Sought: the share of Hg replaced by Mg at which the band gap of HgTe (zinc blende) reaches 0.7 eV, within 0.1 eV. This is answered by calculations with SG4 in VASP. Runs are restricted to the settings 0, 50, 75 and 100 %.

At 75 %, the first result is 1.2 eV. This is too high. With one run, the direction is not yet known, so a second run is made at 50 %, giving 0.6 eV. This is close enough to the target. The search was completed in two runs.